Which strain along [0001] under uniaxial stress gives SiC (wurtzite) a lattice thermal conductivity at 300 K of 511 W/(m K), within 8 W/(m K)? We address this with PBEsol calculations in GPAW. Calculations are available only at -2.4, -1.2, 0, +1.2 and +2.4 %.

We begin with +2.4 %, which gives 416 W/(m K). Starting from the end of the range gives a value that falls short of the target. All remaining settings lie on one side. The next choice is +1.2 %, giving 447 W/(m K). Fitting a straight line to the last two points gives roughly −1.3 %. The nearest setting we can use is −1.2 %. It returns 531 W/(m K). The values at −1.2 % and +1.2 % lie on either side of the target. A run at 0 % in between yields 489 W/(m K). The search ends without a setting inside the tolerance. The target, 511 W/(m K), falls between the results of the neighbours −1.2 % and 0 %. Of these, −1.2 % is closer, at 531 W/(m K). A linear estimate places the target at about −0.6 %.